For W4Se5S3 (P3m1), we looked for the biaxial strain in the (0001) plane at which the minimum direct gap was 1.22 eV, give or take 0.03 eV. We ran r2SCAN+D3(BJ) in GPAW 26.7.0 at one setting after another. We could only run calculations at -2, -1, 0, +1 and +2 %, so we limited the search to these settings.

We began with a run at 0 %, which gave 1.06 eV.

That was too low. To learn which way the value changed, we ran a second calculation at +2 %, which gave 0.81 eV.

From the last two points, a straight line gave about -1.3 % for the target. The nearest available setting was -1 %. It gave 1.20 eV.

The value lay within the tolerance, and the search was complete after three runs.